# A crystal with a target formation energy among crystals of space group P4/mmm

The aim is to find which of 11 crystals of space group P4/mmm has a formation energy of -2.400 eV/atom, within 0.100 eV/atom. The formation energy is calculated for one candidate at a time, with SevenNet-0 in SevenNet.

The candidates are listed below together with their mean nearest-neighbour distance. Each value is taken from earlier calculations.

```
candidate  mean nearest-neighbour distance (Å)
In6Ni                                   2.8476
TaNbW2                                  2.8098
Al2Pt8Te                                2.7153
CrInCN                                  2.2528
SrZrAl2O6                               2.0002
Ba2TaAsO6                               2.1945
V2CrFe                                  2.4777
Rb2SnPbF6                               2.5804
CoCuW2                                  2.6216
Sr2GaAuO4                               2.2507
Ba2ZrTiO6                               2.2090
```

For crystals of space group P4/mmm, earlier results link mean nearest-neighbour distance and formation energy. Those with a larger mean nearest-neighbour distance mostly have a higher formation energy. This relation guides the choice.

CoCuW2 is calculated first. The result is 0.228 eV/atom. The result is above the target. The next candidate, SrZrAl2O6, has a smaller mean nearest-neighbour distance of 2.0002 Å and gives -2.935 eV/atom. A straight line through the last two results puts the target at a mean nearest-neighbour distance of about 2.1053 Å. Of the crystals left, Ba2TaAsO6 comes nearest (2.1945 Å) and gives -2.480 eV/atom. This value is within the tolerance. The search thus ends after three runs with this crystal.